The task is to find the strain along [111] under uniaxial stress at which Mo (bcc) has a Drude plasma energy of 8.807 eV. A deviation of 0.005 eV is allowed. Each run uses PBEsol in SIESTA. The runs are limited to 0, +1, +2 and +3 %.

We begin with 0 %. This gives 8.863 eV.

The first run used the setting at one end of the range, and its result was too high. Only settings on one side of it are left. The next run uses +2 %. It gives 8.786 eV.

A linear estimate from the last two runs points to about +1.5 %. We take the nearest setting, +1 %. The result is 8.806 eV.

This value is close enough to the target. No further runs are needed.